Among 10 crystals that contain magnesium, I searched for a formation energy of −0.41 eV/atom within 0.07 eV/atom, running r2SCAN in VASP for one candidate at a time. Known mean nearest-neighbour distances from earlier calculations, per candidate:

| candidate | structure | mean nearest-neighbour distance (Å) |
|---|---|---|
| Mg3Zn5S8 | Pm | 2.352 |
| MgCdO2 | Pmmn | 2.143 |
| Mg3ZnS4 | P4/mmm | 2.558 |
| MgPd3 | Cu3Au type | 2.781 |
| Y3Mg3Ag2Au | Amm2 | 2.883 |
| MgZnSiGeN4 | P1 | 1.844 |
| Mg2GeSn2O8 | C2/m | 1.940 |
| MgCdSn8Se10 | P3m1 | 2.844 |
| Mg3Cd3Te4S2 | Pm | 2.645 |
| MgVF5 | C2/c | 1.920 |

Previous results for crystals that contain magnesium say that a larger mean nearest-neighbour distance mostly means a higher formation energy, at least within this group. The search relies on that.

1. MgCdO2 first: −2.08 eV/atom.
2. That is below target. Next is MgCdSn8Se10, with a larger mean nearest-neighbour distance of 2.844 Å. Result: −0.40 eV/atom.

That is close enough to −0.41 eV/atom to be within the tolerance, so this crystal is the one sought.